### Finding a crystal with a given volume per atom among crystals of space group P4_2nm that contain fluorine

Among 12 crystals of space group P4_2nm that contain fluorine, which one has a volume per atom close to 13.5 Å³? We accept anything within 0.1 Å³. Each run is a PBE+U calculation in VASP.

Each candidate comes with a known mean atomic mass. The table shows these values.

```
candidate  mean atomic mass (u)
NaMnPdF6                  33.15
InFeF6                    35.58
CoNiAgF6                  37.72
MnAgRhF6                  42.19
FeCoAgF6                  37.40
GaTlFeF6                  49.33
LiVFeF6                   25.30
Fe2AgF6                   37.06
NaMnAgF6                  33.31
NaMnRhF6                  32.76
NaCrNiF6                  27.52
LiScCoF6                  24.98
```

We can lean on earlier results for crystals of space group P4_2nm that contain fluorine. In those, the volume per atom is mostly larger where the mean atomic mass is higher. So we pick candidates with that in mind.

Take Fe2AgF6 first. It gives 14.0 Å³.

The result is too high, so the next mean atomic mass should be lower. NaMnAgF6 has 33.31 u. It gives 14.7 Å³.

The result for NaMnAgF6 moved away from the target. That goes against the rule of thumb. So the mean atomic mass is not all that matters. To lower the result, a candidate with a lower mean atomic mass was selected: LiVFeF6, with 25.30 u. It gives 11.9 Å³.

Use the last two results for a linear estimate. It gives a mean atomic mass near 29.88 u. The best match left is NaCrNiF6, at 27.52 u, which gives 12.4 Å³.

Draw a straight line through the last two results. It puts the target at a mean atomic mass of about 32.40 u. Of the crystals left, NaMnRhF6 comes nearest, at 32.76 u. It gives 13.6 Å³.

That result falls inside the tolerance. The search ends here with this crystal, after five runs.